**Matching a wanted Young's modulus within a set of crystals of two elements**

This search looks among 13 crystals of two elements for one with a Young's modulus of 96.75 GPa, within 10.00 GPa. Candidates are calculated one by one with PBEsol in ABINIT. The volume per atom of every candidate is known from earlier calculations. We list them below.

| candidate | structure | volume per atom (Å³) |
|---|---|---|
| AlRh | CsCl type | 13.1 |
| LuAg | CsCl type | 21.6 |
| YN | zinc blende | 17.8 |
| BP | wurtzite | 11.6 |
| SiGe | zinc blende | 21.3 |
| CaTe | zinc blende | 43.0 |
| HfC | zinc blende | 15.6 |
| GeSe | rock salt | 21.5 |
| BiF3 | ReO3 type | 23.1 |
| ZrC | rock salt | 12.7 |
| LiBr | rock salt | 19.8 |
| AlN | zinc blende | 10.5 |
| AlP | zinc blende | 20.4 |

For crystals of two elements, earlier results link the volume per atom and the Young's modulus. A larger volume per atom mostly means a lower Young's modulus. The choice of candidates follows this rule.

1. The first candidate is AlP. Its Young's modulus comes out at 117.38 GPa.
2. This is too high, so the next candidate has a larger volume per atom: LuAg, with 21.6 Å³. It gives 95.99 GPa.

This matches the target of 96.75 GPa. The search stops with this crystal.